Among 12 crystals of space group P2/m, one with a mean nearest-neighbour distance of 2.40 Å to within 0.03 Å is sought. Candidates are calculated one after another, using WC in SIESTA.

The table below gives the known mean atomic mass of every candidate.

```
candidate,mean atomic mass (u)
AlCdS2Cl,47.79
YAl2InN4,39.21
ScAlGaInN4,39.06
HfNb7N8,58.81
FeRuSe4,78.80
NiRu2Mo,89.20
ScGaInBN4,37.04
Ti4Si3Ge,43.54
CsRbBi2F8,65.69
Cu7AgO4,51.39
CoNiRu2,79.94
CaIn2C2,58.75
```

Earlier results show that for crystals of space group P2/m the mean nearest-neighbour distance is mostly larger when the mean atomic mass is higher. The choice of candidates follows this trend. For the first candidate, HfNb7N8, the mean nearest-neighbour distance comes out as 2.17 Å. With the value too low, the next choice is FeRuSe4, whose mean atomic mass of 78.80 u is higher. The calculation gives 2.38 Å. The result agrees with the target of 2.40 Å within the tolerance, and this crystal is therefore the one that was sought.